Using PBEsol in VASP 6.6.1, we look for the pressure that brings the minimum direct gap of KBr (CsCl type) to 4.87 eV, within 0.03 eV. The set of allowed settings is limited to 0, 2, 4 and 8 GPa.

The first run, at 0 GPa, gives 4.24 eV. The first run was made at an extreme setting, and the result was below the target. This leaves settings on one side only. We therefore try 2 GPa next and obtain 4.58 eV. Following a straight line through the last two points, the target should lie near 3.7 GPa. So the next run is at 4 GPa, the closest setting, and gives 4.86 eV. With this result close enough to 4.87 eV, the search ends after three runs.